# A target shear modulus among crystals that contain phosphorus

Target: a shear modulus of 20.1 GPa, within 1.0 GPa. Candidates: 11 crystals that contain phosphorus. Each is calculated in turn with PET-OMAD-S in UPET.

Each candidate's formation energy is already known from earlier calculations, as listed below.

```
candidate    structure  formation energy (eV/atom)
Ga2In3As3P2        R3m                      -0.234
Ga7P3N4            R3m                      -0.296
Ga4Sb3P          P-43m                      -0.156
In4SbAs2P           Cm                      -0.148
In3Sb2P           P3m1                      -0.070
Al2SbP           P-4m2                      -0.284
NbP          NiAs type                      -1.038
Al2InAsP2        I-4m2                      -0.393
Ga7Sb3P4            R3                      -0.249
AlGa4As3P2          Cm                      -0.371
Al3Ga3Sb5P          Cm                      -0.146
```

Earlier results for crystals that contain phosphorus show that those with a higher formation energy mostly have a lower shear modulus. This guides the choice of candidate. First: Ga4Sb3P. Result: 30.0 GPa. Above the target. In3Sb2P has a higher formation energy, -0.070 eV/atom, and gives 20.7 GPa. That matches 20.1 GPa within the tolerance. The search stops after two runs.